**Finding the biaxial strain in the (0001) plane at which LiGaSeS (P3m1) reaches a wanted volume per atom**

We look for the biaxial strain in the (0001) plane at which LiGaSeS (P3m1) has a volume per atom of 20.2 Å³ (to within 0.1 Å³), using PBE+D3(BJ) in GPAW. Runs can be performed at -2, -1, 0, +1 and +2 %, but not at any intermediate setting.

The first calculation, at +2 %, yields 21.5 Å³. The value we have is too high, and stretching a crystal usually gives it more volume. This places the next run at +1 %, which returns 21.2 Å³.

By a linear estimate the target lies near −2.3 %. The nearest setting we can use is −2 %, which gives 20.2 Å³. The result falls within the tolerance, and no further runs are needed.